The target is a minimum direct gap of 7.658 eV for RbF (rock salt), within 0.007 eV. I varied the biaxial strain in the (110) plane and calculated each setting with HSE06@PBE in GPAW 26.7.0. The geometries come from an earlier relaxation with PBE. That is not the method behind the values here. Any run would have to use one of -3, -2, -1 and 0 %.

At 0 %, the first result is 7.599 eV. My first run sat at the very end of the available settings. Its value came out too low. So the search can only move in one direction. I ran -2 % next. The result is 7.699 eV. From the last two runs, a linear estimate gives about -1.2 %. The closest available choice is -1 %. The result there is 7.657 eV. This is close enough to 7.658 eV. The search ends after three runs.

Here are all the runs, in the order I made them.

```
strain (%)  minimum direct gap (eV)
0                             7.599
-2                            7.699
-1                            7.657
```